The question is at which share of Nb replaced by Ti the density of LiNb (CsCl type) reaches 4.9 g/cm³, within 0.1 g/cm³. Calculations with PBEsol in the unnamed plane-wave code answer it. Calculations are available only at 0, 25, 50, 75 and 100 %, so the answer must be chosen from these settings.

A first calculation at 100 % yields 2.9 g/cm³. The opening run, at the outermost setting, returned a value that is too low. The remaining candidates all lie on one side of it, so 75 % follows, with a result of 3.6 g/cm³. A straight line through the last two runs reaches the target near 29 %. The nearest available setting, 25 %, gives 5.0 g/cm³. The target of 4.9 g/cm³ is thereby reached within the tolerance, after three runs in total.